### Strain along [1-100] under uniaxial stress needed to reach a target mean nearest-neighbour distance in W4Te3Se5 (P3m1)

Using SevenNet-0+D3(BJ) in SevenNet, we determine at which strain along [1-100] under uniaxial stress the mean nearest-neighbour distance of W4Te3Se5 (P3m1) comes to 2.6004 Å, within 0.0004 Å. The runs were limited to -1.5, -1, -0.5 and 0 %, and any answer has to be chosen from among these settings.

At 0 %, the starting point, the result is 2.6029 Å. Because stretching a crystal usually moves its atoms apart, a result that is too high tells us which side to search on. The next run uses -0.5 % and gives 2.6001 Å.

The value is within the tolerance, which completes the search after two runs. Between the calculated points, an interpolation places exactly 2.6004 Å at roughly -0.446 %.